## The lattice parameter a of Ta (bcc) as a function of pressure

The aim is the pressure that brings the lattice parameter a of Ta (bcc) to 3.272 Å within 0.004 Å. The calculations use r2SCAN in GPAW. Calculations are available only at 0, 4, 8, 12 and 16 GPa.

Starting at 4 GPa, we obtain 3.291 Å. It is known that pressure usually shortens the lattice parameters. As the result was too high, the search moved to 12 GPa and obtained 3.252 Å. A straight line through the last two runs reaches the target at about 7.9 GPa. The nearest available setting, 8 GPa, gives 3.271 Å. The target of 3.272 Å is thus met within the tolerance, and the search stops here.

The following table summarizes all runs in the order in which they were carried out.

```
pressure (GPa)	a (Å)
4	3.291
12	3.252
8	3.271
```